Determination of the biaxial strain in the (110) plane giving a set strain normal to the plane for NiO (rock salt)

Task: find the biaxial strain in the (110) plane at which NiO (rock salt) has a strain normal to the plane of 0.55 % (tolerance 0.10 %). Method: MACE-MPA-0, in MACE. Given: calculations can be carried out at -1.6, -0.8, +0.8 and +1.6 % and at no intermediate or further setting.

First run, at -1.6 %: 1.10 %. The value is too high. Given that a crystal that is stretched in a plane usually gets thinner across it, the appropriate next setting is +0.8 %. The run with +0.8 % gives -0.54 %.

A straight line through the last two runs reaches the target at about -0.80 %. The nearest available setting is -0.8 %, which gives 0.55 %. The target is 0.55 %, and this result is within the tolerance. Total: three runs.